Locating the share of Ge replaced by Sn that yields a desired band gap for GeSeS (P3m1)

The aim is a band gap of 0.541 eV (tolerance 0.040 eV) for GeSeS (P3m1), to be reached by varying the share of Ge replaced by Sn. Calculations use PBE+D3(BJ) in the unnamed code. Calculations are available only at 0, 33.3, 66.7 and 100 %.

The search begins at 33.3 %, with a result of 0.263 eV. With the result below the target and only one point available, a run at 0 % tests the direction. It returns 0.000 eV. The last two results, joined by a straight line, meet the target at roughly 68 %. At 66.7 %, the nearest setting, the calculation yields 0.536 eV. This value falls inside the tolerance, which concludes the search.